Here 16 crystals of space group P-43m are screened for a density of 3.042 g/cm³, with a tolerance of 0.300 g/cm³, by calculating one candidate after the other with PBEsol in VASP 6.6.1. Below are the candidates together with their mean atomic mass, which is known already.

```
candidate	mean atomic mass (u)
K5Na3S4	32.73
GaIn3N4	58.78
Cu4OsN4	55.60
Ti4Ni4SiGe3	56.02
Ti4GeC3	37.52
Ga4AsP3	55.84
MgCd3O4	53.19
LiPF4	18.98
CuBC4N4	17.84
Zn4Se3S	66.31
Mg3Sb2P4	48.93
Si3Sb4	81.61
Ti4Co3IrSb4	87.29
Si4Ge3Sn	56.12
SrLiAl3P4	33.27
Na3LiBr4	49.44
```

In earlier results for crystals of space group P-43m, those with a higher mean atomic mass have mostly had a higher density as well, and this guides the choice here.

The first candidate is LiPF4, and its density comes out at 2.339 g/cm³. The value falls short, so the next choice is K5Na3S4, whose mean atomic mass of 32.73 u is higher. Its result is 1.844 g/cm³. This is a step away from the target for K5Na3S4, which the rule of thumb did not predict, so the mean atomic mass is not the whole story. The search continues with the remaining candidates. Being too low, this calls for a candidate with a mean atomic mass that is higher. Mg3Sb2P4, at 48.93 u, gives 3.210 g/cm³. This is the crystal we were looking for, so the search stops here.